For YSc2Al2N5 (C2/m), the biaxial strain in the (001) plane giving a density of 4.642 g/cm³ within 0.007 g/cm³ is located with r2SCAN calculations in VASP. Calculations can be carried out only at -1, -0.5, 0, +0.5 and +1 %.

The first run, at -1 %, gives 4.686 g/cm³. It is known that stretching a crystal usually lowers its density. With the current value too high, 0 % was therefore chosen next, and 4.610 g/cm³ was obtained. Linear estimation from the last two runs gives about -0.42 %. The run is made at -0.5 %, the closest available, with the result 4.647 g/cm³. The target of 4.642 g/cm³ is thus met within the tolerance, and the search is concluded after three runs.